**Searching crystals that contain sulfur for a wanted mean nearest-neighbour distance**

Which of 12 crystals that contain sulfur has a mean nearest-neighbour distance of 2.6219 Å, within 0.0100 Å? To find out, we run vdW-DF-cx calculations in SIESTA, one candidate per run. Each candidate comes with a known mean atomic mass:

\begin{tabular}{lrr}
\hline
candidate & structure & mean atomic mass (u) \\
\hline
ZrMoTe2S2 & P-6m2 & 84.4 \\
Ag3SBr & R3 & 87.1 \\
Ta2CuAgS4 & P3m1 & 82.7 \\
Cd2TeS & P3m1 & 96.1 \\
Ta2PdS6 & C2/m & 73.4 \\
VWMoS6 & Cm & 58.1 \\
Zn3TeSeS & Cm & 72.5 \\
ZnAg2SnS4 & I-42m & 66.0 \\
Lu2SeS & P4/mmm & 115.2 \\
Zn2SeS & R3m & 60.4 \\
ReMoS4 & Cm & 68.4 \\
BaPbBiSbS6 & Cm & 86.8 \\
\hline
\end{tabular}

Here is what guides the choice: among crystals that contain sulfur, a higher mean atomic mass mostly goes with a larger mean nearest-neighbour distance, going by earlier results.

The first candidate is ReMoS4, and it gives 2.3959 Å. The result lies below the target. The next candidate therefore has a higher mean atomic mass, namely Ag3SBr at 87.1 u, and gives 2.5753 Å. A linear estimate from the last two results suggests a mean atomic mass of roughly 92.0 u. The nearest remaining candidate is Cd2TeS, with 96.1 u, and it gives 2.6223 Å. This is the crystal that meets 2.6219 Å, and we stop.